Goal: the biaxial strain in the (0001) plane at which the Poisson's ratio of Al4C3 (R-3m) reaches 0.224, within 0.001. Calculations use PBEsol in Quantum ESPRESSO 7.5. The available settings are -0.5, 0, +0.5 and +1 %. No others can be run.

The first run is at +0.5 %. It gives 0.215.

This is too low. One run does not show which way to go, so a second run is made at 0 %. It gives 0.220.

Drawing a straight line through the two latest runs points to about -0.40 %. So the next run is at -0.5 %, which gives 0.224.

This is close enough. The search is complete after three runs.